Finding the isotropic strain that gives Sc (hcp) a chosen pressure

For Sc (hcp), the pressure should reach -1.0 GPa, give or take 0.3 GPa. The setting varied is the isotropic strain, and each run uses PBE in the unnamed code. Runs are available only at the following settings: -3, -2.5, -2, -1.5, -1, -0.5, +0.5, +1, +1.5, +2, +2.5 and +3 %.

The first calculation is done at -1 % and comes out at 1.7 GPa. So far the result is too high. It is known that compressing the lattice raises the pressure, which points the search toward -0.5 %. That run gives 0.8 GPa.

The last two runs, joined by a straight line, give an estimate of about +0.50 %. The next run therefore goes to +0.5 %, the nearest available setting, giving -0.8 GPa. This result is close enough to the target of -1.0 GPa, and the search stops after three runs.